The aim here is to find the biaxial strain in the (11-20) plane at which Ti7C3N4 (R3m) attains a volume per atom of 9.633 Å³, to within 0.020 Å³. The volume per atom is computed with PET-MAD-S 1.6 in UPET 0.3.1. No settings other than -1.5, -0.75, 0, +0.75 and +1.5 % were considered in the runs.

A first calculation at 0 % gives a value of 9.838 Å³. The current value is too high, and the physics offers a clear guide here: stretching a crystal usually gives it more volume. Following this, the search turns to -0.75 %, where the value is 9.740 Å³. A linear estimate from the last two results places the target near -1.57 %. We therefore run at -1.5 %, the closest available setting, and obtain 9.641 Å³. The value falls within the tolerance, and the search stops here, having used three runs.

The following table summarizes each of the runs described above, in order of execution.

```
strain (%)  volume per atom (Å³)
0                          9.838
-0.75                      9.740
-1.5                       9.641
```